The target is a maximum atomic spin moment of 1.203 μB, with a tolerance of 0.040 μB, among 9 crystals of space group Amm2 that contain boron. Each candidate is calculated in turn with PBE in VASP 6.6.1.

Earlier calculations give the mean nearest-neighbour distance for every candidate, as listed here.

| candidate | mean nearest-neighbour distance (Å) |
|---|---|
| FeNiB2 | 1.96 |
| FePtB2 | 2.03 |
| FePdB2 | 1.99 |
| FeCoB | 2.09 |
| Fe3Co5B4 | 2.10 |
| Fe3Ni2IrB6 | 1.98 |
| Fe5CoB6 | 1.97 |
| MnCoB2 | 1.97 |
| MnFeB2 | 1.98 |

The choice of candidates follows a pattern seen in earlier results for crystals of space group Amm2 that contain boron: a larger mean nearest-neighbour distance mostly comes with a larger maximum atomic spin moment. A first calculation for FePtB2 yields a maximum atomic spin moment of 1.359 μB. The result exceeds the target. Moving to a smaller mean nearest-neighbour distance, the next candidate is FePdB2 (1.99 Å), which gives 1.527 μB. Contrary to the rule of thumb, FePdB2 took the value further from the target. Clearly mean nearest-neighbour distance does not decide everything, and the search continues. Since the value is above the target, a candidate with a smaller mean nearest-neighbour distance is chosen: Fe5CoB6, at 1.97 Å. Its result is 1.460 μB. With the result too high, FeNiB2 follows, having a smaller mean nearest-neighbour distance of 1.96 Å. It gives 1.192 μB. Here the search is complete. This is the crystal that matches 1.203 μB.